### A target minimum direct gap among films with (110) faces

Among 13 films with (110) faces, we seek one with a minimum direct gap of 1.12 eV, allowing a deviation of 0.20 eV. Each candidate is calculated separately with LDA, using the unnamed code.

The following table lists the candidates together with their mean nearest-neighbour distance, which earlier calculations had already provided.

| candidate | crystal structure | film | mean nearest-neighbour distance (Å) |
|---|---|---|---|
| MgV2O6(110) | C2/m | 12.7 Å | 1.7266 |
| In3Sb2As(110) | – | 14 Å, As at the surface | 2.7103 |
| Li2SiO3(110) | Cmc2_1 | 9.2 Å | 1.6725 |
| Ga2SbP(110) | – | 9 Å, P at the surface | 2.4278 |
| Ga2SbAs(110) | – | 9 Å, As at the surface | 2.4952 |
| AlAgTe2(110) | I-42d | 11.0 Å | 2.6012 |
| GaSb(110) | – | 9 Å, Sb at the surface | 2.6082 |
| TiO2(110) | rutile | 6.4 Å | 1.8310 |
| In4Se3(110) | Pnnm | 9.3 Å | 2.6982 |
| PbTe(110) | rock salt | 4.5 Å | 2.9824 |
| BN(110) | zinc blende | 3.8 Å | 1.4714 |
| SiO2(110) | rutile | 8.9 Å | 1.7201 |
| CaF2(110) | fluorite | 3.8 Å | 2.1764 |

The choice of candidates followed a trend seen in earlier results for films with (110) faces, where a larger mean nearest-neighbour distance mostly comes with a smaller minimum direct gap.

1. A first calculation, for TiO2(110), returns 2.41 eV.
2. To bring the value down, the search turns to CaF2(110), which has a larger mean nearest-neighbour distance of 2.1764 Å. Its result is 6.20 eV.
3. The result for CaF2(110) moved away from the target, against the rule of thumb, which shows that the mean nearest-neighbour distance is not all that matters. The search continues from here. Since the value lies above the target, the search moves to a larger mean nearest-neighbour distance and takes PbTe(110) (2.9824 Å), which yields 1.12 eV.

That result matches the target of 1.12 eV, so this crystal is the one that was sought.